The task: find one of 8 crystals of space group P-6m2 whose minimum direct gap is 3.799 eV, within 0.060 eV. We calculate candidates one by one with B3LYP in VASP 6.6.1. Before these calculations we relax all structures with PBEsol.

The mean atomic mass of every candidate is already known. The table lists it.

```
candidate,mean atomic mass (u)
LaScO3,46.37
Y2ScAlO6,34.57
ScAlBi2O6,58.59
KSrGeO3F,38.05
KSrCO3F,29.39
La2ScAlO6,44.58
ScAlIn2O6,39.76
KSrSiO3F,31.69
```

Earlier data on crystals of space group P-6m2 show a trend. Those with a higher mean atomic mass mostly have a smaller minimum direct gap. We let this trend guide the search.

La2ScAlO6 goes first. It gives 5.310 eV. We need a lower value, so we move to a higher mean atomic mass. ScAlBi2O6 has 58.59 u and gives 3.261 eV. The result lies below the target. The next candidate needs a lower mean atomic mass. We take LaScO3 (46.37 u) and get 3.768 eV. So this crystal is the one we want. The search ends.